Target formation energy within crystals that contain zirconium

This entry searches 11 crystals that contain zirconium for a formation energy of -1.532 eV/atom. A deviation of 0.100 eV/atom is accepted. Each candidate is calculated in turn with r2SCAN in GPAW. Each candidate has a mean nearest-neighbour distance from earlier calculations. These values are collected in the table.

```
candidate,structure,mean nearest-neighbour distance (Å)
ZrTi2CN2,I4/mmm,2.12
Zr3W2N5,P-6m2,2.21
Zr3Ta2Si3,P6_3/mcm,2.71
Zr3C2,P6_3/mmc,2.27
Zr2Ti3Nb,P-6m2,2.80
Ba2ZrHfO6,Fm-3m,2.27
ZrWSn2Se4S4,P2,2.52
ZrWGe2,P-6m2,2.57
BaCaZrHfO6,I-4,2.20
ZrSeO,half-Heusler,2.58
ZrTiSi2Ge2,P2,2.61
```

This search draws on earlier results for crystals that contain zirconium. In those, the formation energy was mostly higher when the mean nearest-neighbour distance was larger. The next candidate is chosen accordingly.

The search starts with Zr3C2. The result is -0.883 eV/atom. The value is too high. The search moves to a smaller mean nearest-neighbour distance. For ZrTi2CN2, with 2.12 Å, the result is -1.554 eV/atom. This is the crystal sought. The search stops after two runs.